**Finding the strain along [1-100] under uniaxial stress that gives VMoS4 (P-3m1) a chosen transverse strain**

This page records a search for the strain along [1-100] under uniaxial stress at which the transverse strain of VMoS4 (P-3m1) comes to −0.187 %, with a tolerance of 0.020 %. All runs use PBE+D3(BJ) in VASP. Any answer must be taken from the settings that can actually be run, which are -1, -0.5, +0.5 and +1 %.

A first calculation at −0.5 % yields 0.096 %.

So far the result is too high, and we know that a crystal that is stretched in one direction usually shrinks across it. That points to +1 % as the next setting. It gives −0.188 %.

This meets the target of −0.187 % within the tolerance, so no further runs are needed.

Interpolated between the runs, the setting for exactly −0.187 % is about +0.995 %.